We searched for the share of Zr replaced by Hf that brought the band gap of BaZrO3 (cubic perovskite) to 3.24 eV, within 0.02 eV, using LDA calculations in VASP 6.6.1. Runs were limited to 0, 25, 50 and 75 %, and the answer was sought among these settings only.

At 0 %, the first calculation gave 3.12 eV.
The opening run sat at one end of the range of settings, and its result was too low. That left settings on one side only, and the run at 50 % that followed gave 3.27 eV.
Since the target fell between the values at 0 % and 50 %, we chose 25 %, which lies between them, and obtained 3.19 eV.
Both 25 % and 50 % were run, and their results bracketed 3.24 eV without either falling inside the tolerance. The nearer one was 50 %, which gave 3.27 eV. Joining the two results by a straight line suggested that the target would be met at about 41 %.